Finding the share of Rb replaced by Ag that gives RbCl (rock salt) a target mean nearest-neighbour distance

The goal is the share of Rb replaced by Ag that brings the mean nearest-neighbour distance of RbCl (rock salt) to 3.19 Å, within 0.03 Å. We calculate with PBEsol in Quantum ESPRESSO 7.5. The data set contains runs at 0, 25, 50, 75 and 100 % only.

The search begins at 100 %, which gives 2.72 Å. The search opens at the extreme setting, and the result falls short of the target. Settings on one side are all that is left, and the next run, at 75 %, yields 2.86 Å. The last two runs, joined by a straight line, point to about 16 %. The closest available setting, 25 %, gives 3.14 Å. We keep the direction and extend the step to 0 %, which returns 3.27 Å. No setting meets the target. The results at 0 % and 25 %, two neighbouring settings, bracket 3.19 Å, but neither lies within the tolerance. The closest is 25 %, with 3.14 Å, and a straight line between the two results reaches the target at about 15 %.